We have 12 crystals of 5 elements and want the one whose formation energy is -2.721 eV/atom, give or take 0.100 eV/atom. Using PBE in CP2K 2026.2, we compute the formation energy candidate by candidate. We start from known values. Earlier calculations give the following mean nearest-neighbour distances:

```
candidate      structure  mean nearest-neighbour distance (Å)
ZrHf2Ti3C2N4        Amm2                                2.166
Cd2Hg2TeSeS2          Pm                                2.647
Ti4Ni4Si2GeSn         Pm                                2.434
SrHfTiPbO6          Pmmm                                2.167
YCd4SbS2O2        P4/mmm                                2.485
ZrHf2NbPb4O12     I4/mmm                                2.225
HfTa2NbCo6Ge2       P3m1                                2.514
BaSrTiPbO6            Cm                                2.135
YScSiGeO7             P1                                1.782
YSc4Al2InN8           Pm                                2.164
ZrTi2VSi2Ge2        Pmmm                                2.605
ZrHfSiGeO8           I-4                                1.803
```

We can use a trend from earlier results. For crystals of 5 elements, the formation energy is mostly higher where the mean nearest-neighbour distance is larger. Our first calculation, for ZrHf2NbPb4O12, gives -2.399 eV/atom. That is too high, so next we take a crystal with a smaller mean nearest-neighbour distance: BaSrTiPbO6, whose mean nearest-neighbour distance is 2.135 Å. It gives -2.379 eV/atom. This goes against the rule of thumb: BaSrTiPbO6 takes us further from the target. The mean nearest-neighbour distance is only part of the story, so we keep looking. Since the result is above the target, we pick ZrHfSiGeO8, with a smaller mean nearest-neighbour distance of 1.803 Å. Result: -2.791 eV/atom. That matches -2.721 eV/atom within the tolerance, so this crystal is our answer.